Search among crystals of space group Immm for a target net spin moment per atom

This page records a search among 13 crystals of space group Immm for a net spin moment per atom of 2.548 μB, within 0.070 μB. Each candidate is calculated in turn with PBE in GPAW.

From earlier calculations, the following values of mean nearest-neighbour distance are available for the candidates:

```
candidate  mean nearest-neighbour distance (Å)
Fe2MoB4                                 1.9468
Sc3FeC4                                 1.8708
AlCo3                                   2.4582
Nb2CrN3                                 2.1193
CrGa4                                   2.5159
Ta2CrN3                                 2.1281
Mn2Pt                                   2.7191
Ni2Pt                                   2.5760
Na2CrO2                                 2.1314
AlFeF5                                  1.8456
Mg2CuO3                                 2.1209
Na2CuO2                                 2.1338
FeCo4                                   2.4876
```

Earlier results for crystals of space group Immm show that those with a larger mean nearest-neighbour distance mostly have a larger net spin moment per atom. This was used to guide the choice of candidates.

The first candidate is FeCo4, for which 1.831 μB is obtained. The value lies below the target, and a candidate with a larger mean nearest-neighbour distance is taken: Mn2Pt (2.7191 Å), which gives 2.577 μB. This crystal matches the target of 2.548 μB within the tolerance and is taken as the result of the search.